MoO3 (Cmcm): solving for the strain along [001] under uniaxial stress at a wanted transverse strain

Target: transverse strain of MoO3 (Cmcm) equal to 1.411 % within 0.100 %, varying strain along [001] under uniaxial stress. Method rev-vdW-DF2, code VASP 6.6.1. Only -2.4, -1.2, +1.2 and +2.4 % can be run, and nothing in between.

The initial calculation at −1.2 % gives 0.655 %.

The last value is too low, and a crystal that is stretched in one direction usually shrinks across it. The next setting is therefore −2.4 %, with a result of 1.386 %.

The target was 1.411 %, and this result is within the tolerance, which ends the search.